The question addressed here is at which pressure the mean nearest-neighbour distance of BaS (rock salt) reaches 3.11 Å, within 0.01 Å. It is answered by MACE-MPA-0 calculations in MACE. Calculations can be carried out only at 0, 2, 4 and 6 GPa.

A first calculation at 0 GPa gives 3.23 Å. The current value is too high. It is known that pressure usually brings the atoms closer together. The search therefore moves to 2 GPa, which yields 3.19 Å. From a linear estimate based on the last two runs, the target lies at about 6.0 GPa. The next run is therefore made at 6 GPa, the nearest available setting, and gives 3.11 Å. With 3.11 Å at 6 GPa, the target of 3.11 Å is met, after three runs.